This search targets a minimum direct gap of 0.946 eV, within 0.020 eV, for Al5AsP4 (I-4). The variable is the thickness of a film with (100) faces, and PBE+D3(BJ) calculations in GPAW 26.7.0 supply each value. All calculations start from structures that PBEsol had already relaxed. Only the settings 4.4, 8.7, 13.1 and 17.4 Å enter the calculations, so the answer must come from among them.

We begin at 17.4 Å and obtain 1.050 eV. With the first run at the edge of the range and its value too high, every remaining candidate lies on one side. The search turns to 8.7 Å and obtains 0.890 eV. Between 8.7 Å and 17.4 Å the result crosses the target, so we run 13.1 Å next. It yields 0.933 eV. The value now falls within the tolerance, which ends the search after three runs.